**Required strain along [110] under uniaxial stress for a target Fermi velocity in Pt2Si (I4/mmm)**

We need the strain along [110] under uniaxial stress that brings the Fermi velocity of Pt2Si (I4/mmm) to 8.8 ×10⁵ m/s, within 0.3 ×10⁵ m/s. Runs are made with LDA in FLEUR MaX-R8.1. The input structures had already been relaxed using r2SCAN. The run grid is fixed at -2, -1, 0, +1 and +2 %. Points between these settings cannot be run.

We begin at 0 % and get 10.4 ×10⁵ m/s. That is too high. One run does not show which way to go, so a second run is made at +1 %. It gives 9.8 ×10⁵ m/s. A straight line through the last two runs reaches the target at about +2.7 %. The nearest available setting is +2 %. It gives 8.2 ×10⁵ m/s. No setting meets the tolerance. The target 8.8 ×10⁵ m/s lies between the results for +1 % and +2 %, two neighbouring settings. Neither is close enough. The nearest is +2 %, with 8.2 ×10⁵ m/s. A straight line between the two results reaches the target at about +1.6 %.